At which biaxial strain in the (0001) plane does the band gap of GaInO3 (R32) reach 1.236 eV, within 0.030 eV? We answer this with PBE calculations in VASP. Keep in mind that runs are possible only at -2.4, -1.2, 0, +1.2 and +2.4 %.

The first run, at -1.2 %, gives 1.501 eV. We are above the target and need a second point to find the direction. At 0 % the result is 1.385 eV. The linear estimate from the two latest results is about +1.5 %. The closest setting to that is +1.2 %, which gives 1.240 eV. This is close enough to 1.236 eV, so the search is complete after three runs.

For reference, all of these runs are collected here in the order they were carried out.

| strain (%) | band gap (eV) |
|---|---|
| -1.2 | 1.501 |
| 0 | 1.385 |
| 1.2 | 1.240 |